### Finding the strain along [100] under uniaxial stress that gives SiGe7 (P-4m2) a chosen volume per atom

At which strain along [100] under uniaxial stress does the volume per atom of SiGe7 (P-4m2) come to 22.455 Å³, within 0.020 Å³? The following runs with LDA in VASP settle this. Only the settings -1, 0, +1 and +2 % can be used for runs.

Our first setting is 0 %. The result is 22.193 Å³.

The current value is too low. Since stretching a crystal usually gives it more volume, the next setting has to lie on the side that corrects this, which is +1 %. It gives 22.330 Å³.

The linear estimate from the last two runs is about +1.9 %, so the next run is at +2 %, the nearest available setting. It gives 22.452 Å³.

Since this is close enough to 22.455 Å³, within the tolerance, no further runs are needed. The search took three runs in total.